# Biaxial strain in the (0001) plane needed for a target maximum atomic spin moment in MnCoP (P-62m)

At which biaxial strain in the (0001) plane does MnCoP (P-62m) have a maximum atomic spin moment of 2.822 μB, within 0.007 μB? To be answered by PBE calculations in VASP 6.6.1. Runs are available only at -1.2, 0, +1.2 and +2.4 %.

Start at -1.2 %. Result: 2.737 μB. Result of the first run is below the target. That run already sat at the limit of the range, so the search can only move one way. 0 % gives 2.774 μB. Estimate by straight line: +1.6 %. Next run at +1.2 %: 2.809 μB. Right direction, not far enough. Next at +2.4 %: 2.842 μB. Neither +1.2 % nor +2.4 % gives a value within tolerance, although the target of 2.822 μB lies between the two results and no setting exists between them. +1.2 % is nearer, at 2.809 μB. Interpolated setting for the target: about +1.7 %.